# Selecting by minimum direct gap from a set of films that contain oxygen

Which of 11 films that contain oxygen has a minimum direct gap of 3.498 eV, within 0.100 eV? The minimum direct gap is calculated with r2SCAN+rVV10 in the unnamed plane-wave code, one candidate at a time.

From earlier calculations we already know the mean nearest-neighbour distance of every candidate. These values are collected in the following table.

\begin{tabular}{lrrr}
\hline
candidate & crystal structure & film & mean nearest-neighbour distance (Å) \\
\hline
Sn3PbO8(010) & Cmmm & 10.4 Å & 2.034 \\
MgNiO3(0001) & R-3 & 13.5 Å & 1.875 \\
HfGeO4(101) & I4\_1/a & 4.4 Å & 1.789 \\
AlInCu2O4(10-10) & P-3m1 & 5.4 Å & 1.865 \\
YVO4(101) & I4\_1/a & 9.1 Å & 1.797 \\
SiGeN2O(010) & Cm & 9.0 Å & 1.682 \\
ZrTi3O8(100) & Cmmm & 9.9 Å & 1.894 \\
Sr3SiO(100) & Pnma & 10.6 Å & 2.631 \\
NbAlO4(010) & Pbcn & 16.9 Å & 1.845 \\
CdO(001) & P4\_2/mnm & 3.6 Å & 2.062 \\
ZnMoO4(001) & P2/c & 7.3 Å & 1.819 \\
\hline
\end{tabular}

Since earlier results for films that contain oxygen show the minimum direct gap mostly falling as the mean nearest-neighbour distance rises, we choose candidates with this in mind.

1. A calculation for NbAlO4(010) comes first and yields 3.164 eV.
2. Since the value is too low, we look for a smaller mean nearest-neighbour distance. HfGeO4(101), at 1.789 Å, gives 4.205 eV.
3. Too high. We therefore choose ZnMoO4(001), whose mean nearest-neighbour distance is larger (1.819 Å), and find 2.698 eV.
4. The value falls short, which points to a crystal with a smaller mean nearest-neighbour distance. For YVO4(101) (mean nearest-neighbour distance 1.797 Å) the calculation yields 3.461 eV.

This is the crystal we were looking for, so the search ends after four runs.